The task is to find the biaxial strain in the (0001) plane that brings the mean nearest-neighbour distance of Si7GeSn2 (R3m) to 2.4051 Å, within 0.0020 Å, with rev-vdW-DF2 calculations in CP2K 2026.2. Runs could be performed at -3, -1.5, 0, +1.5 and +3 % and at no other settings.

The first run, at 0 %, gives 2.4150 Å. The value so far is too high. Since stretching a crystal usually moves its atoms apart, the next setting is −3 %, which gives 2.3937 Å. By a linear estimate from the last two runs, the target lies at about −1.4 %. The nearest setting, −1.5 %, yields 2.4042 Å. The result meets the target of 2.4051 Å within the tolerance, so the search stops here.